WMoSe2S2 (single layer): the biaxial strain in its plane for a given electron affinity

This search looks for the biaxial strain in its plane that gives WMoSe2S2 (single layer) an electron affinity of 4.27 eV ± 0.01 eV. The runs are made with LDA in PySCF 2.15.1. The structures were relaxed with PBE before these calculations. Runs are possible only at 0, +0.75, +1.5 and +2.25 %.

At 0 %, the first calculation gives 4.19 eV.

The first run used a setting at one end of the range. Its value was too low. Only settings on one side remain. The next run uses +1.5 %. It gives 4.37 eV.

A linear estimate from the last two runs puts the target at about +0.67 %. The closest setting on offer is +0.75 %. It gives 4.27 eV.

With 4.27 eV at +0.75 %, the target of 4.27 eV is met.